Finding the strain along [0001] under uniaxial stress at which Si (R-3) reaches a target volume per atom

This section seeks the strain along [0001] under uniaxial stress that brings the volume per atom of Si (R-3) to 18.369 Å³, within 0.010 Å³. The calculations are done with PBE in GPAW. Within this work, runs are possible at -1, -0.5, 0, +0.5 and +1 % and at no other settings.

Starting at 0 %, the calculation gives 18.287 Å³.

It is known that stretching a crystal usually gives it more volume. With the present value too low, the next run therefore uses +0.5 %, which yields 18.346 Å³.

The direction was right but the step too small, so the run continues further at +1 %, which yields 18.405 Å³.

Neither of the adjacent settings +0.5 % and +1 % meets the tolerance, although the target of 18.369 Å³ lies between their results. The closest result belongs to +0.5 %, with 18.346 Å³. A linear estimate between the two puts the crossing at roughly +0.69 %.